# Which of the crystals that contain copper has the density we are after?

We are looking for a crystal with a density of 6.262 g/cm³, within 0.200 g/cm³, among 9 crystals that contain copper. The density of each candidate is calculated with r2SCAN+D3(BJ) in the unnamed plane-wave code, one by one.

Each candidate's mean atomic mass is known in advance, as the table shows:

```json
[
  {"candidate": "LiCuCl2", "structure": "R-3m", "mean atomic mass (u)": 35.3},
  {"candidate": "InCuSn2", "structure": "P-6m2", "mean atomic mass (u)": 103.9},
  {"candidate": "NbCuRhRu", "structure": "P4mm", "mean atomic mass (u)": 90.1},
  {"candidate": "ScInCu2O4", "structure": "P-3m1", "mean atomic mass (u)": 43.9},
  {"candidate": "CdCuSn2O4", "structure": "P4mm", "mean atomic mass (u)": 59.7},
  {"candidate": "CaCdCu2Sn4O8", "structure": "I4mm", "mean atomic mass (u)": 55.2},
  {"candidate": "MgCu2SiS4", "structure": "I-42m", "mean atomic mass (u)": 38.5},
  {"candidate": "Ti2CuAg", "structure": "P4mm", "mean atomic mass (u)": 66.8},
  {"candidate": "CuInS2", "structure": "I-42d", "mean atomic mass (u)": 60.6}
]
```

Among crystals that contain copper, a higher mean atomic mass has mostly gone together with a higher density in earlier results. That helps decide which candidate to try.

The first candidate is InCuSn2, with a density of 7.529 g/cm³.

The result is above the target, so we turn to a crystal with a lower mean atomic mass, namely NbCuRhRu (90.1 u), which gives 10.676 g/cm³.

With NbCuRhRu, the value moved away from the target rather than toward it. The mean atomic mass is a guide, not the whole answer, so we carry on. Since the value exceeds the target, we turn to a crystal with a lower mean atomic mass, ScInCu2O4 (43.9 u). Its result is 5.583 g/cm³.

On a straight line through the last two results, the target falls at a mean atomic mass of about 50.1 u. So we try CaCdCu2Sn4O8, the closest one left at 55.2 u, and get 6.314 g/cm³.

That settles it: this crystal is the one we were after.